A search among crystals that contain tellurium for a given mean nearest-neighbour distance

The question is which of 12 crystals that contain tellurium has a mean nearest-neighbour distance of 2.40 Å, within 0.03 Å. The mean nearest-neighbour distance is calculated with SCAN in GPAW, one candidate at a time.

For all candidates, the mean atomic mass is known in advance:

| candidate | structure | mean atomic mass (u) |
|---|---|---|
| Zn4Te2SeS | P-42m | 78 |
| Cd2TeSe | P3m1 | 108 |
| Zn2TeS | P3m1 | 73 |
| GeSnTe2 | P4/mmm | 112 |
| Hg2TeSe | P3m1 | 152 |
| YAgTeS | Pmm2 | 89 |
| ZrTeO | half-Heusler | 78 |
| Mg5Zn3TeSeS6 | Cm | 45 |
| Zn2TeSe | P3m1 | 84 |
| BaTe | rock salt | 132 |
| AgTe2Se | I4/mmm | 111 |
| Cd4TeSe3 | Cm | 102 |

For crystals that contain tellurium, earlier results show that a higher mean atomic mass mostly goes with a larger mean nearest-neighbour distance, and this guides the choice.

For Cd2TeSe, the first candidate, the mean nearest-neighbour distance comes out as 2.69 Å. Too high. Moving to a lower mean atomic mass, the next candidate is Zn2TeSe (84 u), which gives 2.49 Å. A linear estimate from the last two results places the target near a mean atomic mass of 73 u. The closest remaining candidate is Zn2TeS (73 u), which gives 2.41 Å. The crystal sought is thus found, its value meeting the target of 2.40 Å within the tolerance.